# Matching a target formation energy within crystals of space group I-4m2

We ask which of 11 crystals of space group I-4m2 has a formation energy of -0.301 eV/atom, within 0.060 eV/atom, and calculate the formation energy one candidate at a time with PBEsol in VASP. The following table collects the volume per atom of the candidates, taken from earlier calculations.

| candidate | volume per atom (Å³) |
|---|---|
| LaAlS3 | 25.4 |
| MgCd4O5 | 15.3 |
| GdCoAgB2 | 12.5 |
| SnSb2Te4 | 32.6 |
| Al2Ga2InP5 | 21.2 |
| AlGa2In2Sb5 | 31.1 |
| Cd2HgSeS2 | 26.2 |
| Hg3SeS2 | 26.7 |
| AlIn2As3 | 26.3 |
| In7SbAs6 | 29.1 |
| SiO2 | 21.2 |

The choice follows a trend in earlier results for crystals of space group I-4m2: a larger volume per atom usually comes with a higher formation energy.

1. Our first calculation, on Hg3SeS2, returns -0.179 eV/atom.
2. Since the value lies above the target, we choose a smaller volume per atom and calculate Cd2HgSeS2 (26.2 Å³), which gives -0.446 eV/atom.
3. Since the value lies below the target, we choose a larger volume per atom and calculate AlIn2As3 (26.3 Å³), which gives -0.263 eV/atom.

With this result the search finds its crystal and stops after three runs.